### Adjusting strain along [100] under uniaxial stress to reach a target volume per atom for NbS2Cl2 (C2/m)

Calculations with PBE+D3(BJ) in GPAW are used to find the strain along [100] under uniaxial stress that gives NbS2Cl2 (C2/m) a volume per atom of 20.86 Å³, with a tolerance of 0.02 Å³. Runs are available at -2.4, -1.6, -0.8 and 0 % and at no intermediate or further settings.

Starting at 0 %, the calculated value is 21.05 Å³. It is known that stretching a crystal usually gives it more volume. With the current value too high, this points to -1.6 % as the next setting. The run gave 20.85 Å³. Since this is close enough to 20.86 Å³, the search is complete.